The biaxial strain in the (0001) plane that gives TaWMo2C4 (P3m1) a chosen volume per atom

Runs with r2SCAN in VASP 6.6.1 determine the biaxial strain in the (0001) plane at which TaWMo2C4 (P3m1) has a volume per atom of 10.48 Å³, within 0.03 Å³. Only the settings -1, 0, +1 and +2 % are available for this search.

The search begins at 0 %, which yields 10.67 Å³. The current value is too high. It is known that stretching a crystal usually gives it more volume. This points the search to -1 %, and the run there gives 10.50 Å³. This result is close enough to 10.48 Å³, and the search ends after two runs.